Calculations with MACE-MPA-0+D3(BJ), performed in MACE, were used to establish at which share of Te replaced by Se the volume per atom of ZnCdTe2 (P-4m2) came to 25.583 Å³ within a tolerance of 0.300 Å³. Only the settings 0, 25, 50, 75 and 100 % were accessible to the calculations.

A first calculation was carried out at 25 % and gave 30.067 Å³.

This was higher than the target. A single result did not show in which direction to move, so the calculation was repeated at 75 %, which gave 27.074 Å³.

The last two results, joined by a straight line, pointed to roughly 100 %. Since 100 % was the nearest available setting, the run was made there, giving 25.682 Å³.

As this was within the tolerance, the search stopped at that point.